**Choosing the share of O replaced by Se that gives SnO2 (rutile) a wanted gap between filled and empty levels**

The question is at which share of O replaced by Se the gap between filled and empty levels of SnO2 (rutile) reaches 2.754 eV, within 0.090 eV. Calculations with DD-RSH-CAM+SOC in the unnamed plane-wave code answer it. All structures had already been relaxed with HSE06. This is a different method from the one used for the values. The available settings are limited to 0, 3.12, 6.25 and 12.5 %.

At 6.25 %, the first run gives 2.514 eV.

This is too low. With one run, the right direction is unknown. The second run uses 3.12 %. Its result is 2.728 eV.

That meets the target of 2.754 eV. No further runs are needed.